## Lattice parameter c of HfSn3F10 (Pmmm) against pressure, aiming for a target value

This search looks for the pressure giving HfSn3F10 (Pmmm) a lattice parameter c of 7.5016 Å, with a tolerance of 0.0100 Å. Each run is a PBE calculation in VASP 6.6.1. For reference, the available settings are 0, 3, 6, 9 and 12 GPa, and no others.

The first run, at 0 GPa, gives 7.5590 Å. 3 GPa was chosen next because pressure usually shortens the lattice parameters and the last value was too high. It comes out at 7.4987 Å. That is near enough to 7.5016 Å. Search finished after two runs.